The question is which thickness of a film with (110) faces brings the density of states near the Fermi level of AlCo (CsCl type) to 0.477 states/eV per atom, within 0.010 states/eV per atom. Calculations with PBE in GPAW with local orbitals answer it. The set of possible settings is limited to 6, 10.1, 14.1 and 18.1 Å.

The search starts at 10.1 Å. The result is 0.587 states/eV per atom. That is too high. The direction is not yet clear, so a second run follows at 6 Å. It gives 0.887 states/eV per atom. The result moved away from the target. So the search turns to 14.1 Å, on the opposite side. The result is 0.511 states/eV per atom. The value improved but still misses the target. The search moves on to 18.1 Å and gets 0.483 states/eV per atom. This is close enough to 0.477 states/eV per atom. The search is complete.